The thickness of a film with (001) faces at which the mean nearest-neighbour distance of TaSi2 (I4/mmm) reaches 2.51 Å, within 0.01 Å, is determined from PBEsol calculations performed with GPAW. No settings other than 4.1, 8.2, 12.3 and 16.3 Å were available for the calculations.

The first run, at 12.3 Å, gives 2.58 Å. Since the value is too high and its dependence on the setting is not yet known, a run at 8.2 Å is added, giving 2.55 Å. The previous step brought the value closer to the target without reaching it. Continuing to 4.1 Å gives 2.51 Å. The result falls within the tolerance, and the search was terminated at this point.

The following table gives all runs described above, in the sequence in which they were carried out.

```
thickness (Å)	mean nearest-neighbour distance (Å)
12.3	2.58
8.2	2.55
4.1	2.51
```